The question was at which pressure the Poisson's ratio of AuSb2 (Pa-3) reached 0.3655, within 0.0010. We answered it with PET-OMAD-S calculations in UPET 0.3.1. Runs were possible only at 0, 2, 4 and 8 GPa.

First we tried 2 GPa. That gave 0.3749. The value lay above the target. One run could not tell us which way to move. At 4 GPa, we got 0.3824.

From the last two runs, a straight line gave about -0.5 GPa. We took 0 GPa, the closest available. It gave 0.3651. The result was close enough to the target of 0.3655. The search ended after three runs.